**A worked search through crystals that contain scandium for a given longitudinal speed of sound**

Here it is shown how one of 8 crystals that contain scandium can be found with a longitudinal speed of sound within 0.03 km/s of 7.44 km/s. Each calculation is made with SevenNet-0+D3(BJ) in SevenNet 0.13.0 and covers a single candidate. For each candidate, the volume per atom has been calculated before. The values are as follows.

| candidate | structure | volume per atom (Å³) |
|---|---|---|
| YSc3Al4In4N12 | P3m1 | 11.092 |
| YScSiGeO7 | P1 | 12.757 |
| MgSc4ZnO8 | F-43m | 11.988 |
| Sc3InO6 | Pc | 11.632 |
| LaY2ScO6 | R3 | 14.574 |
| YScGaN3 | P3m1 | 11.747 |
| Sc2InN3 | Immm | 11.641 |
| ScAlO3 | R3c | 9.841 |

In earlier results for crystals that contain scandium, crystals with a larger volume per atom mostly showed a lower longitudinal speed of sound. Candidates are therefore picked with this trend in mind.

To begin with, the longitudinal speed of sound of YScGaN3 is calculated. It is 7.27 km/s.

The result lies below the target. For this reason Sc3InO6 is taken next, as its volume per atom is smaller (11.632 Å³). A value of 7.43 km/s is obtained.

The target, 7.44 km/s, is met within the tolerance, so the search ends with this crystal after two runs.